At which biaxial strain in the (001) plane does the density of GePb4C3 (P-4m2) reach 9.14 g/cm³, within 0.01 g/cm³? Calculations with PBEsol in VASP answer this. The available settings are -2, -1, 0, +1 and +2 %, and no others.

The calculation at +2 % comes first. It gives 8.91 g/cm³. The current value is too low. Physics tells us that stretching a crystal usually lowers its density. This points to +1 %, which gives 8.99 g/cm³.

From the last two runs, a straight line puts the target at about -0.9 %. The nearest setting is -1 %. There we get 9.14 g/cm³. This is within the tolerance. The search ends.